Runs with r2SCAN in VASP search for the thickness of a film with (110) faces that brings the electron affinity of AlN (zinc blende) to 2.68 eV, within 0.01 eV. At 6.2, 7.7, 9.3 and 10.8 Å a run is possible, and at no other setting.

The first run, at 7.7 Å, gives 2.79 eV. Above target. A second run at 6.2 Å is needed to see the direction, and it gives 2.90 eV.

The step made things worse. So the next run goes the opposite way, to 9.3 Å, and returns 2.69 eV. This lies within the tolerance. Done in three runs.